The question here is what biaxial strain in the (10-10) plane brings the in-plane stress of Si3Ge (P3m1) to −4.0 GPa, to within 0.4 GPa. Calculations with PBE in VASP answer it. For this check, the available settings are -2, -1, +1 and +2 %, so the answer has to come from one of those.

First run at +1 %: 1.9 GPa. More stretching needs more tensile stress. Given that the value is too high, −1 % is the sensible next setting, and it gives −2.0 GPa. A straight line through the last two runs reaches the target at about −2.0 %. The nearest available setting is −2 %, which gives −4.1 GPa. Close enough to the target of −4.0 GPa. Done after three runs.